This search targets a volume per atom of 21.06 Å³, within 0.02 Å³, for Si3Ge (C2/m). The variable is the strain along [100] under uniaxial stress, and MACE-MPA-0 calculations in MACE 0.3.16 supply each value. Runs are available at -1.5, -0.75, 0, +0.75 and +1.5 % and at no other settings.

We begin at -0.75 % and obtain 20.98 Å³. The search now has a value that is too low. Because stretching a crystal usually gives it more volume, it turns to 0 %, and this run produces 21.07 Å³. This meets the target of 21.06 Å³ within the tolerance, so no further runs are needed.